Which of the crystals of space group P6_3mc that contain oxygen has the band gap we want

Here is how I searched the 12 crystals of space group P6_3mc that contain oxygen for one with a band gap of 7.0 eV, to within 0.2 eV. Each band gap was calculated separately with HSE06@PBE in GPAW 26.7.0. The geometries come from an earlier relaxation with PBE, not from these calculations. The table below lists the mean atomic mass of each candidate, which was already known.

| candidate | mean atomic mass (u) |
|---|---|
| Zn2SnO3 | 49.58 |
| MgZn2O3 | 33.84 |
| CdHClO | 41.22 |
| AlPO4 | 20.33 |
| ZrSiO4 | 30.55 |
| SiSn6O8 | 57.89 |
| MgO | 20.15 |
| ZnO | 40.69 |
| CdHOF | 37.10 |
| SiGeO4 | 27.45 |
| CaHClO | 23.13 |
| CdHBrO | 52.33 |

In earlier results for crystals of space group P6_3mc that contain oxygen, the ones with a higher mean atomic mass mostly have a smaller band gap, so I picked candidates with that in mind.

The first candidate was SiGeO4, with a band gap of 5.8 eV. This was too low, which called for a lower mean atomic mass. I chose AlPO4 at 20.33 u, and the result was 7.1 eV. That makes this crystal the one being looked for, and the search stops here.